Tuning the lattice parameter c of ScHf5 (P-62m) by pressure

At which pressure does ScHf5 (P-62m) have a lattice parameter c of 5.0333 Å, within 0.0030 Å? This is determined with PBE calculations in VASP 6.6.1. Runs are possible only at 0, 1, 2, 3 and 4 GPa.

The search begins at 4 GPa, with a result of 4.9865 Å. Pressure usually shortens the lattice parameters. As the value is too low, 3 GPa is the next setting to try. It gives 5.0012 Å. A linear estimate from the last two runs puts the target at about 0.8 GPa. The run at 1 GPa, the closest setting, gives 5.0320 Å. With this result inside the tolerance, the search ends. It took three runs.

The following table summarizes each run in the sequence in which it was carried out.

```
pressure (GPa)   c (Å)
4               4.9865
3               5.0012
1               5.0320
```